Which pressure gives NiRuSi2 (P4/mmm) a volume per atom of 11.522 Å³ within 0.010 Å³? Calculations with PBEsol in VASP 6.6.1 answer this. No settings other than 0, 1.5, 3 and 6 GPa can be run.

Starting from 0 GPa gives 11.664 Å³.
The current value is too high. It is known that pressure lowers the volume per atom. Accordingly, 1.5 GPa comes next and yields 11.592 Å³.
By a linear estimate, the target lies at about 3.0 GPa. The next run uses 3 GPa, the nearest available, and gives 11.523 Å³.
With the result this close to 11.522 Å³, within the tolerance, no further runs are needed. The search took three runs.